Tuning the effective electron mass of Si3SnO8 (C2/m): a search over share of Si replaced by Ge

At which share of Si replaced by Ge does the effective electron mass of Si3SnO8 (C2/m) come to 0.36 mₑ, within 0.01 mₑ? Calculations with PBEsol, run in VASP, are used to find out. Runs can be carried out at 0, 33.3, 66.7 and 100 %, and nowhere in between.

The initial calculation, at 100 %, returns 0.21 mₑ.

With the first result too low at an end of the range, only one side of the settings was left to try. Setting 66.7 % came next and yielded 0.26 mₑ.

On a linear estimate from the two latest runs, the target lies near 0 %. The nearest setting is 0 %, giving 0.37 mₑ.

This lies within the tolerance, so the search ends here.